Which of 11 crystals that contain scandium has a band gap of 4.37 eV, within a tolerance of 0.20 eV? To answer this, the band gap of individual candidates is calculated in turn with rev-vdW-DF2 in VASP 6.6.1. The crystal structures used in these calculations had previously been relaxed with r2SCAN.

The following table lists the known mean atomic mass of each candidate.

| candidate | mean atomic mass (u) |
|---|---|
| Sc2TaBiO8 (I-4) | 50.7 |
| MgScAu6 (P-6m2) | 156.4 |
| Sc3GaO6 (R3) | 30.1 |
| Y3Sc2InN6 (P2/m) | 46.3 |
| Mg2ScTaO6 (P4/mmm) | 37.1 |
| YScAsTe (Cm) | 84.1 |
| YSc4InN6 (Amm2) | 39.0 |
| Lu2ScAlO6 (C2/m) | 51.8 |
| ScGa3C3 (P6_3/mmc) | 41.5 |
| ScCd3 (P6_3/mmc) | 95.5 |
| Sc2TaVO8 (I-4) | 37.5 |

For crystals that contain scandium, previous results suggest that the mean atomic mass and the band gap tend to move in opposite directions: those with a higher mean atomic mass mostly have a smaller band gap. This serves as a guide in the present search.

1. As the first candidate, ScCd3 is calculated, yielding a band gap of 0.00 eV.
2. The result is below the target, which points to a crystal with a lower mean atomic mass. For Sc3GaO6, with a mean atomic mass of 30.1 u, the value obtained is 4.27 eV.

The deviation from the target lies within the tolerance. This crystal is accordingly the one sought, found after two runs.